For ZnSn2Pb3S6 (P4mm), the question was at which pressure its lattice parameter a would equal 4.0839 Å, to within 0.0020 Å. Runs with PBEsol in SIESTA were made to answer it. Runs could be performed only at 0, 0.5, 1 and 1.5 GPa.

The first run, at 0 GPa, gave 4.0951 Å.

Because pressure usually shortens the lattice parameters, and the value obtained so far was too high, the appropriate next setting was 0.5 GPa. It gave 4.0838 Å. The search was therefore finished, having reached 4.0839 Å within the tolerance.